Which of 12 films with (110) faces has an electron affinity of 2.205 eV, within 0.090 eV? We answer this one candidate at a time. Each calculation uses HSE06 in VASP. All structures had been relaxed with PBE before this step.

The table gives the band gap for each candidate. These values come from earlier calculations.

| candidate | crystal structure | film | band gap (eV) |
|---|---|---|---|
| Mg2Si(110) | – | 11 Å, Mg at the surface | 0.698 |
| Mg3ZnO4(110) | P4/mmm | 4.3 Å | 3.750 |
| YScN2(110) | – | 10 Å, Y at the surface | 1.142 |
| HgSe(110) | zinc blende | 6.6 Å | 1.390 |
| C(110) | diamond | 8.8 Å, H-capped | 2.826 |
| Al2AsP(110) | – | 8 Å, As at the surface | 1.889 |
| CaSe(110) | rock salt | 6.3 Å | 1.978 |
| BaTe(110) | rock salt | 12.5 Å | 1.949 |
| Ba2S3(110) | I4_1md | 6.5 Å | 2.703 |
| PbSe(110) | rock salt | 8.8 Å | 1.765 |
| TiC(110) | zinc blende | 11.7 Å | 0.815 |
| In2AsP(110) | – | 8 Å, As at the surface | 1.739 |

The choice rests on earlier results for films with (110) faces. There, a larger band gap mostly comes with a smaller electron affinity.

The first candidate is YScN2(110). Its electron affinity comes out as 2.571 eV.

Too high. The next candidate needs a larger band gap. We take HgSe(110), at 1.390 eV. The result is 4.478 eV.

The value for HgSe(110) moved further from the target. The tendency with band gap does not hold here. The search proceeds. To bring the value down, Mg3ZnO4(110) (band gap 3.750 eV, so larger) is tried: 2.235 eV.

This crystal fits. The search is complete after three runs.